## Finding the right biaxial strain in the (0001) plane for a target maximum zone-centre phonon frequency without LO shift of ZrTe2 (CdI2 type)

At what biaxial strain in the (0001) plane is the maximum zone-centre phonon frequency without LO shift of ZrTe2 (CdI2 type) equal to 220.30 cm⁻¹, within 0.40 cm⁻¹? We settle this with LDA calculations in CP2K 2026.2. In this set of calculations, runs are possible at -0.75, 0, +0.75 and +1.5 % and nowhere in between.

At 0 %, the first result is 223.07 cm⁻¹. The value is too high, and one run alone does not show the direction, so we add a run at -0.75 %. Result: 225.59 cm⁻¹. A straight line through the last two runs reaches the target at about +0.82 %. The nearest available setting is +0.75 %, and it gives 220.30 cm⁻¹. This is within the tolerance, and no further runs are needed.